### Tuning the effective hole mass of Mg2SiGeO6 (R3) by biaxial strain in the (0001) plane

Calculations with PBEsol in Quantum ESPRESSO 7.5 were used to determine the biaxial strain in the (0001) plane for which Mg2SiGeO6 (R3) reaches an effective hole mass of 1.53 mₑ, within 0.03 mₑ. The available runs are restricted to -3.6, -2.4, -1.2 and 0 %, and intermediate settings were not computed.

The first run, at -2.4 %, gives 1.67 mₑ. As the result is too high and the direction is not yet known, a second run at -1.2 % followed, giving 1.84 mₑ.

The last two runs, joined by a straight line, suggest roughly -3.4 %, and the nearest setting we could use, -3.6 %, yields 1.54 mₑ. This is within the tolerance, which ends the search after three runs.

The table below lists all runs described above, in the order in which they were made.

| strain (%) | hole mass (mₑ) |
|---|---|
| -2.4 | 1.67 |
| -1.2 | 1.84 |
| -3.6 | 1.54 |